Which strain along [010] under uniaxial stress gives Ga2O3 (C2/m) a minimum direct gap of 3.678 eV, within 0.010 eV, is the question here, and calculations with HSE06@PBE in GPAW settle it. The structures we use had previously been relaxed with a different method, PBE. Runs are available at -1, 0, +1 and +2 % and at no other settings.

At 0 %, the first calculation yields 3.660 eV.

We need a second point to find the direction, as the result is too low. At -1 %, the calculation yields 3.710 eV. The neighbouring settings -1 % and 0 % give results on either side of 3.678 eV, but neither falls within the tolerance. The closer of the two is 0 %, with 3.660 eV. A straight line between the two results reaches the target at about -0.4 %.